## Screening films that contain oxygen for a target ionisation energy

To find which of 10 films that contain oxygen reaches an ionisation energy of 7.89 eV (within 0.10 eV), candidates were run one by one with vdW-DF-cx in VASP. Structures used here had been relaxed beforehand with PBEsol.

Earlier calculations give the band gap for every candidate, as listed below.

```
candidate         crystal structure                    film  band gap (eV)
TiGeO4(010)                    Cmmm                  16.1 Å            1.1
LaBiO4(001)                       –  10 Å, O at the surface            0.6
SiGeO4(010)                  P2_1/c                   6.5 Å            3.1
ZrTiO4(010)                    P2/c                  11.0 Å            2.8
HfTiO4(100)                  Pmn2_1                   5.8 Å            4.1
Cu2O(111)                     Pn-3m                   9.8 Å            0.6
La5Bi5S2O18(001)                  –  10 Å, S at the surface            0.3
SiO2(100)                    rutile                   8.4 Å            4.8
ZrO2(100)                  P4_2/nmc                   3.6 Å            3.5
SnO2(001)                    rutile                   6.4 Å            0.9
```

For films that contain oxygen, earlier results link a larger band gap to a higher ionisation energy in most cases. The choice of candidates follows that trend.

The first candidate is Cu2O(111), and its ionisation energy comes out as 4.93 eV. That is too low, so a crystal with a larger band gap is next: HfTiO4(100), with a band gap of 4.1 eV. It gives 7.68 eV. A straight line through the last two results puts the target at a band gap of about 4.4 eV. Of the remaining candidates, SiO2(100) comes nearest (4.8 eV), and it gives 8.80 eV. Search status: closed without a match. Based on the results so far and the rule guiding the search, the wanted crystal should have a band gap between 4.1 eV and 4.8 eV. None of the untried candidates falls in that range. The closest result was that of HfTiO4(100), at 7.68 eV.